Task: find the pressure at which the volume per atom of Sb3AsTe3Se3 (Cm) reaches 25.11 Å³, within 0.20 Å³. Calculations with PBE+D3(BJ) in VASP 6.6.1 answer this. The available settings are limited to 0, 2, 4 and 6 GPa. No other values can be run.

Starting at 0 GPa gives 28.37 Å³. The value is too high. Since pressure lowers the volume per atom, the next run uses 4 GPa, which gives 25.55 Å³. Continuing in the same direction to 6 GPa gives 24.69 Å³. Look at 4 GPa and 6 GPa. No other setting lies between them. The target of 25.11 Å³ falls between their results. But both results miss the tolerance. So the search ends with 6 GPa as the closest, at 24.69 Å³. Drawing a straight line between the two results gives about 5.0 GPa.